Calculations with r2SCAN+rVV10 in the unnamed code, one candidate at a time, are to find which of 12 films with (010) faces has an ionisation energy of 5.33 eV within 0.10 eV. Earlier calculations supply the mean nearest-neighbour distance of the candidates, which the table below collects.

| candidate | crystal structure | film | mean nearest-neighbour distance (Å) |
|---|---|---|---|
| Ca2PbO4(010) | Pbam | 19.8 Å | 2.205 |
| TaInO4(010) | P2/c | 11.6 Å | 1.946 |
| HfO2(010) | Pnma | 9.9 Å | 2.074 |
| CoP2(010) | P2_1/c | 11.1 Å | 2.165 |
| Sr2FeO3(010) | Immm | 7.6 Å | 2.120 |
| LaTaO4(010) | P2/c | 17.0 Å | 1.986 |
| PdS2(010) | Pbca | 8.4 Å | 2.148 |
| HgP4(010) | P2_1/c | 13.0 Å | 2.257 |
| ZrTi3O8(010) | Cmmm | 10.0 Å | 1.909 |
| Pb3SeS2(010) | Immm | 9.0 Å | 2.906 |
| KCSN(010) | Pbcm | 6.6 Å | 1.683 |
| NbVO5(010) | Cm | 3.7 Å | 1.739 |

For films with (010) faces, earlier results show that a larger mean nearest-neighbour distance mostly goes with a lower ionisation energy, and this guides the choice.

Starting with Ca2PbO4(010), the result is 5.18 eV. Since the result is too low, CoP2(010) is taken next, with its smaller mean nearest-neighbour distance of 2.165 Å. It gives 5.39 eV. The result meets the target of 5.33 eV within the tolerance, so this is the crystal sought.